# A wanted formation energy among crystals that contain lead

Among 11 crystals that contain lead, I want one whose formation energy is -0.408 eV/atom, within 0.080 eV/atom. I run PBEsol in VASP 6.6.1, one candidate after another.

Earlier calculations give the volume per atom of each candidate:

```
candidate              volume per atom (Å³)
TlPbI3 (Cmcm)                        39.657
InRePb2O6 (Fm-3m)                    13.465
SnPbSb2Cl2O4 (Amm2)                  18.007
Y2MnIrPb2 (P-4m2)                    22.791
ZnHgPbS3 (P3m1)                      25.567
Sn3PbSe4 (Pm-3m)                     26.792
ZrTiFe2Pb2Bi2O12 (C2)                13.598
CaSn2PbO6 (R3m)                      13.564
TiPbSO2 (Pmm2)                       15.918
Si5Pb3 (C222)                        21.398
Si9Pb (C2)                           16.574
```

For crystals that contain lead, I know from earlier results that the formation energy is mostly higher when the volume per atom is larger. I pick candidates accordingly. ZrTiFe2Pb2Bi2O12 comes first. It gives -1.844 eV/atom. Below target. The next choice is ZnHgPbS3, with a larger volume per atom of 25.567 Å³, giving -0.371 eV/atom. This is the crystal I was looking for.